A target mean nearest-neighbour distance among crystals of space group Cmmm

Which of 8 crystals of space group Cmmm has a mean nearest-neighbour distance of 2.27 Å, within 0.04 Å? The mean nearest-neighbour distance is calculated with rVV10 in VASP, one candidate at a time.

The mean atomic mass is already known for every candidate:

```json
[
  {"candidate": "TiSi3O8", "mean atomic mass (u)": 21.68},
  {"candidate": "TiMo", "mean atomic mass (u)": 71.91},
  {"candidate": "TaMo", "mean atomic mass (u)": 138.45},
  {"candidate": "Si3SnO8", "mean atomic mass (u)": 27.58},
  {"candidate": "Si3GeO8", "mean atomic mass (u)": 23.74},
  {"candidate": "WMo", "mean atomic mass (u)": 139.90},
  {"candidate": "MgBeC4", "mean atomic mass (u)": 13.56},
  {"candidate": "Y2PF3", "mean atomic mass (u)": 44.30}
]
```

The search relies on a trend seen in earlier results for crystals of space group Cmmm. Those with a higher mean atomic mass mostly have a larger mean nearest-neighbour distance.

The first calculation, for Si3GeO8, gives 1.80 Å. The value lies below the target, so the next candidate needs a higher mean atomic mass. TiMo, with 71.91 u, gives 2.69 Å. Joining the last two results by a straight line suggests a mean atomic mass of about 49.18 u. Y2PF3, at 44.30 u, is the nearest remaining candidate and gives 2.28 Å. The result meets the target value 2.27 Å. This crystal is the one sought, found after three runs.